The task: find among 8 crystals of space group Pm-3m one whose bulk modulus is 84.6 GPa, within 2.0 GPa. I worked through the candidates one at a time with PBE+D3(BJ) in VASP 6.6.1. Before choosing, it helps to look at the mean nearest-neighbour distance of the candidates, which earlier calculations have already supplied. The table below gathers them.

```
candidate  mean nearest-neighbour distance (Å)
Te                                      3.1544
As                                      2.6924
Sr3MgO4                                 2.5031
SrMg3O4                                 2.2832
S                                       2.5442
Se                                      2.7928
Sr3PbO                                  2.7863
Ca3PbO                                  2.6027
```

Among crystals of space group Pm-3m, earlier results suggest that a larger mean nearest-neighbour distance mostly goes with a lower bulk modulus. That gave me a way to choose. First up is Te, with a bulk modulus of 57.1 GPa. Since the value is too low, I chose Se, with a mean nearest-neighbour distance of 2.7928 Å, which is smaller. The result is 79.4 GPa. By a straight line through the last two points, the target should lie at a mean nearest-neighbour distance near 2.7085 Å. I chose As (2.6924 Å) and got 85.9 GPa. With this, the search is over: this crystal is the one I was after.